I looked for a crystal among 12 crystals of space group Pm-3m whose density of states near the Fermi level is 0.54 states/eV per atom, allowing 0.02 states/eV per atom either way, using PBE in SIESTA 5.4.2 on one candidate at a time.

Below is the mean nearest-neighbour distance of each candidate, taken from earlier calculations.

\begin{tabular}{lr}
\hline
candidate & mean nearest-neighbour distance (Å) \\
\hline
ZnBi3N & 2.7084 \\
Bi & 3.2871 \\
ScRu3C & 2.2101 \\
MgNi3C & 2.0719 \\
La3AlP & 3.0238 \\
Sc3SnN & 2.4195 \\
Mg3PbS4 & 2.7656 \\
Sc3InB & 2.5418 \\
Ti3AlC & 2.2652 \\
Ta4N & 2.3254 \\
La3GaBr3 & 3.0794 \\
ZrHf3N4 & 2.2833 \\
\hline
\end{tabular}

The choice is guided by earlier results for crystals of space group Pm-3m, where a larger mean nearest-neighbour distance has mostly come with a lower density of states near the Fermi level.

For Mg3PbS4, the first candidate, I get 0.02 states/eV per atom.

That is too low, so I take a crystal with a smaller mean nearest-neighbour distance: MgNi3C, with 2.0719 Å. It gives 0.90 states/eV per atom.

Drawing a straight line through the two most recent results, the target corresponds to a mean nearest-neighbour distance of roughly 2.3557 Å. Of the candidates left, Ta4N (2.3254 Å) is nearest, and its result is 0.68 states/eV per atom.

The last two results define a straight line that reaches the target at a mean nearest-neighbour distance of about 2.4867 Å. Of the candidates not yet calculated, Sc3InB (2.5418 Å) is closest, and its result is 0.95 states/eV per atom.

The rule of thumb fails for Sc3InB: the result moved away from the target. Clearly the mean nearest-neighbour distance is not all that matters. I keep searching. To bring the value down I go to a larger mean nearest-neighbour distance: ZnBi3N at 2.7084 Å gives 0.54 states/eV per atom.

The result is close enough to 0.54 states/eV per atom, which makes this the crystal I was after.